We search 13 crystals of space group I-4m2 for a bulk modulus of 177.8 GPa, within 5.0 GPa. Each candidate needs its own calculation. These use GFN1-xTB in tblite. Previous calculations provide the mean nearest-neighbour distance for all candidates. They are listed in the following table.

| candidate | mean nearest-neighbour distance (Å) |
|---|---|
| In3As2P | 2.61 |
| TiSi4C5 | 1.92 |
| B5SbAs2P2 | 2.03 |
| Al5As2P3 | 2.39 |
| NbSi4C5 | 1.94 |
| AlGa2P3 | 2.42 |
| Si4SnC5 | 1.94 |
| Ga5As4P | 2.48 |
| AlIn4P5 | 2.52 |
| Ge4Sn | 2.54 |
| Al2In3P5 | 2.49 |
| AlGa2As2P | 2.43 |
| AlIn2AsP2 | 2.49 |

Among crystals of space group I-4m2, a larger mean nearest-neighbour distance mostly goes with a lower bulk modulus. This is known from earlier results. It guides the choice of candidates. We start with In3As2P. The result is 57.3 GPa. We are below the target. Next is B5SbAs2P2, with a smaller mean nearest-neighbour distance of 2.03 Å. Its result is 152.8 GPa. Too low. We move to a smaller mean nearest-neighbour distance and choose TiSi4C5 (1.92 Å). The result is 188.5 GPa. The last result is too high. We therefore try NbSi4C5, whose mean nearest-neighbour distance of 1.94 Å is larger. This gives 175.8 GPa. This is the crystal we were looking for. The search stops here.